## Choice of pressure for a target density in Al3Pt2 (P-3m1)

Problem: at which pressure does the density of Al3Pt2 (P-3m1) reach 9.6 g/cm³, within 0.1 g/cm³? Calculations with PBE in GPAW answer this. The set of settings for which results can be obtained is limited to 0, 4, 8, 12 and 16 GPa.

The search begins at 8 GPa, where the value is 10.0 g/cm³.

The current result is too high. It is known that pressure raises the density. The search therefore moves to 0 GPa, which yields 9.6 g/cm³.

The deviation from the target 9.6 g/cm³ is within the tolerance. The search ends here.